### Share of Ga replaced by Al as a control on the mean nearest-neighbour distance of AgGaS2 (I-42d)

The task was to find the share of Ga replaced by Al that brought the mean nearest-neighbour distance of AgGaS2 (I-42d) to 2.3534 Å, within 0.0010 Å. Calculations were done with r2SCAN in VASP. Only the settings 0, 25, 50, 75 and 100 % were accessible to the calculations.

We started at 100 %, which gave 2.3330 Å. Because the first run, at an extreme setting, already gave a value that was too low, the search could only move in one direction. 50 % came next and gave 2.3363 Å. Moving further in the same direction, we ran at 0 % and obtained 2.3533 Å. That result lay close enough to the target of 2.3534 Å, so no further runs were made.